# Determination of the pressure at which YScSb4 (Amm2) attains a prescribed volume per atom

Calculations with PET-OMat-S, performed with UPET 0.3.1, are used to establish at which pressure the volume per atom of YScSb4 (Amm2) comes to 25.58 Å³ within 0.03 Å³. The settings open to calculation are restricted to 0, 0.5, 1 and 1.5 GPa.

The first run, at 0 GPa, gives 26.03 Å³. The value obtained so far is too high. Since pressure lowers the volume per atom, the next run is made at 1 GPa, which gives 25.59 Å³. With this result the target of 25.58 Å³ is reached within the tolerance, and the search is ended.